For a set of 13 crystals of space group P6/mmm, a candidate with an elastic constant C44 of 69.21 GPa, within 3.00 GPa, was sought. The calculations were performed with MACE 0.3.16 and MACE-MPA-0, one candidate at a time. Earlier calculations provide the formation energy for every candidate. These values are given below.

| candidate | formation energy (eV/atom) |
|---|---|
| MgCo6Si6 | -0.42 |
| Li3LaMn2 | 0.25 |
| HfCo3P2 | -0.74 |
| MnCoSn2 | -0.08 |
| CoAgRu2 | 1.15 |
| BaSrPt10 | -0.51 |
| CdCo | 0.32 |
| BaPb5 | -0.22 |
| YCo3Ir2 | -0.20 |
| ScZn5 | -0.21 |
| NbRh6Ge6 | -0.39 |
| BaLi5 | 0.02 |
| KAl9Co2 | -0.29 |

Among crystals of space group P6/mmm, a higher formation energy has been found in earlier results to go mostly with a lower elastic constant C44, and the selection was guided accordingly.

For MnCoSn2, the first candidate, the elastic constant C44 was calculated as 61.70 GPa. This result is too low, so a crystal with a lower formation energy was chosen next: BaPb5, whose formation energy is -0.22 eV/atom. It gave 12.00 GPa. The result for BaPb5 moved away from the target, contrary to the rule of thumb, which indicates that the formation energy is not the only factor. The search was nevertheless continued. A crystal with a lower formation energy was required, since the result was too low. For HfCo3P2, with -0.74 eV/atom, the calculation yielded 89.08 GPa. According to a linear estimate, the target corresponded to a formation energy of about -0.61 eV/atom. The next candidate was BaSrPt10 (-0.51 eV/atom), which gave 66.83 GPa. This crystal is therefore the one that was sought, and the search was ended.